# Biaxial strain in the (100) plane as a control parameter for the strain normal to the plane of Ba3HfTi2O9 (Pmm2)

The biaxial strain in the (100) plane at which the strain normal to the plane of Ba3HfTi2O9 (Pmm2) equals 1.23 % within 0.20 % is sought. Calculations are carried out with PET-OMat-S in UPET 0.3.1. Runs are possible at the following settings only: -2.4, -1.2, +1.2 and +2.4 %.

The search is started at -1.2 %, where 0.77 % is found.

The next setting is -2.4 %, since the value so far is too low and a crystal that is stretched in a plane usually gets thinner across it. The run with -2.4 % returns 1.58 %.

The search is closed without a setting that meets the tolerance. For -2.4 % and -1.2 %, neighbouring settings, the results enclose the target of 1.23 %, but both miss it by more than allowed. -2.4 % gives the closer result, 1.58 %. From a linear fit through the two results, about -1.9 % is estimated for the target.